## Screening crystals of three elements for a target formation energy

The question here is which of 12 crystals of three elements has a formation energy of -0.433 eV/atom, to within 0.030 eV/atom. I calculated the formation energy of the candidates one after another with LDA, using SIESTA.

For all candidates the mean atomic mass is available beforehand. I list it in the following table.

```
candidate          mean atomic mass (u)
ReSeS (R3m)                       99.08
Mg6HgTe7 (R3m)                    88.54
Al4Ni2W3 (C222)                   86.31
InAlSb2 (R-3m)                    96.33
NaPN2 (I-42d)                     20.49
CoIr2Si6 (Immm)                   67.99
FeIr2Sn (Heusler)                139.75
ZnFeTe2 (R3m)                     94.11
ZnGeN2 (R3m)                      41.51
Sn2Se3S (Cm)                      84.40
ZnCdTe2 (P-4m2)                  108.25
TiSnSe4 (P2/m)                    80.41
```

Earlier results for crystals of three elements show that those with a higher mean atomic mass mostly have a higher formation energy. I used this trend to guide the choice of candidates.

The first candidate was TiSnSe4, for which I obtained a formation energy of -0.717 eV/atom.

With the result too low, I selected ReSeS, which has a higher mean atomic mass of 99.08 u. It yielded -0.277 eV/atom.

Drawing a straight line through the two most recent points, I expect the target at a mean atomic mass of roughly 92.46 u. I therefore calculated ZnFeTe2, whose mean atomic mass of 94.11 u is the closest left, and obtained 0.264 eV/atom.

For ZnFeTe2 the value moved away from the target rather than toward it. The mean atomic mass therefore does not account for everything, but I kept using it as a guide. Since the result is above the target, the next candidate was Sn2Se3S, with a lower mean atomic mass of 84.40 u. This gave -0.417 eV/atom.

This crystal is therefore the one I was looking for.